Which of 11 crystals of three elements has a longitudinal speed of sound of 8.33 km/s, within 0.20 km/s? The longitudinal speed of sound is calculated for one candidate at a time with PET-MAD-S 1.6 in UPET.

The table below gives the volume per atom of each candidate, taken from earlier calculations.

```
candidate  structure  volume per atom (Å³)
SiGe5N8          I-4                 10.93
AlGa3F12       Im-3m                 12.87
ScHfB2        Pmc2_1                 13.12
Cu2SiTe3        Imm2                 26.12
W2Si3Ge           Cm                 13.76
MgSiN2          P3m1                 10.80
La4Mg3Zn       Im-3m                 30.33
AlInAs2         P3m1                 25.59
YGaN2             Cm                 13.98
Ge4Te3Se          Cm                 26.97
TiV2C3          Immm                  9.31
```

Earlier results on crystals of three elements give a trend. Where the volume per atom is larger, the longitudinal speed of sound is mostly lower. The choice of candidate follows it. AlInAs2 goes first and gives 4.70 km/s. The result lies below the target. Next is AlGa3F12, with a smaller volume per atom of 12.87 Å³. It gives 7.60 km/s. A straight line through the last two results puts the target at a volume per atom of about 9.67 Å³. Of the candidates left, TiV2C3 is closest, at 9.31 Å³. It gives 9.07 km/s. By a straight line through the last two results, the target lies near a volume per atom of 11.10 Å³. SiGe5N8 comes closest among the rest (10.93 Å³) and gives 8.30 km/s. SiGe5N8 meets the target with 8.30 km/s. That took four runs.